This search went through 10 crystals that contain tellurium to find one with an effective electron mass of 0.598 mₑ, within 0.020 mₑ, with the effective electron mass obtained for each candidate in turn from PW91 calculations in GPAW. Before these calculations, the structures were relaxed with PBE. The table below gives the minimum direct gap for each candidate, taken from calculations made earlier.

```
candidate,minimum direct gap (eV)
Ge2SnTe2Se (P3m1),0.6
SnPTe3 (P2_1/c),0.6
Li2CdSiTe4 (I-4),1.7
Cd2TeS (Cm),0.4
Mg3CdHg2Te6 (Pm),0.5
Zn2CdHgTe4 (Cm),0.3
Cu3TeS3Cl (R3m),1.0
Sb4Te3S3 (C2/m),0.3
Pb2TeS (C2/m),1.2
Pb8Te3Se4S (P3m1),1.0
```

Earlier results for crystals that contain tellurium showed that those with a larger minimum direct gap mostly had a larger effective electron mass, and this guided the choice of candidates.

The calculation for the first candidate, Mg3CdHg2Te6, gave 0.056 mₑ. That was too low, so a crystal with a larger minimum direct gap came next: Pb2TeS, whose minimum direct gap was 1.2 eV. It gave 0.387 mₑ. The last two results, joined by a straight line, suggested a minimum direct gap of about 1.6 eV. The next run was therefore for Li2CdSiTe4, at 1.7 eV, and gave 0.597 mₑ. This was the crystal in question, found after three runs.